Target: a density of 5.651 g/cm³ for Ga3InTe4 (P3m1), within 0.010 g/cm³. Variable: biaxial strain in the (0001) plane. Method: PBE+D3(BJ) in VASP. Runs are possible only at the following settings: -1.6, -0.8, 0, +0.8 and +1.6 %.

At 0 %, the first calculation yields 5.564 g/cm³.
The current value is too low. Since stretching a crystal usually lowers its density, the next run moves to -0.8 %, which gives 5.622 g/cm³.
The direction was right, the step too short. A run at -1.6 % gives 5.683 g/cm³.
The search stops here without success. 5.651 g/cm³ falls between the results for -1.6 % and -0.8 %, which are adjacent settings, and neither comes within the tolerance. The nearest value, 5.622 g/cm³, belongs to -0.8 %. Interpolating linearly gives about -1.18 % for the target.